# Biaxial strain in the (0001) plane needed for a target volume per atom in InCuC2O6 (R-3)

At which biaxial strain in the (0001) plane does the volume per atom of InCuC2O6 (R-3) reach 11.074 Å³, within 0.010 Å³? Calculations with PBE in GPAW answer this. The data set covers 0, +0.75, +1.5 and +2.25 % and no other settings.

Run 1 is at +2.25 %. The result is 11.143 Å³. Because stretching a crystal usually gives it more volume, a value that is too high calls for a move to +1.5 %. The run with +1.5 % gives 11.069 Å³. That is within the tolerance. In total the search took two runs. By interpolation between the runs, the value 11.074 Å³ lies at about +1.551 %.